Which of 10 crystals that contain copper reaches a transverse speed of sound of 1.904 km/s, within 0.040 km/s? To answer this, I computed the transverse speed of sound of one candidate at a time with EAM in LAMMPS 22 Jul 2025.

Table 1 lists the mean nearest-neighbour distance of each candidate, taken from earlier calculations.

| candidate | mean nearest-neighbour distance (Å) |
|---|---|
| Fe2Co3Cu3 (P-4m2) | 2.5276 |
| Ti2Al2Cu (R3m) | 2.7752 |
| CuAg (Pmmn) | 2.7000 |
| AlCu3Ag (R3m) | 2.6554 |
| Co3Cu5 (P2/m) | 2.5167 |
| NiCu7Ag2Pt2 (Pmmm) | 2.5785 |
| Ni3CuAg2 (P3m1) | 2.5936 |
| Co3NiCu2 (Cm) | 2.4972 |
| NiCu2Pt (Pmm2) | 2.5116 |
| CoCu (Cmmm) | 2.4766 |

Within crystals that contain copper, earlier calculations show that the transverse speed of sound mostly moves against the mean nearest-neighbour distance, such that a larger mean nearest-neighbour distance means a lower transverse speed of sound. The search followed this trend. I began with Fe2Co3Cu3 and found a transverse speed of sound of 2.407 km/s. The result lies above the target, which calls for a larger mean nearest-neighbour distance. I took AlCu3Ag, at 2.6554 Å, and its calculation gave 1.891 km/s. The crystal thus meets the criterion, and the search was complete after two runs.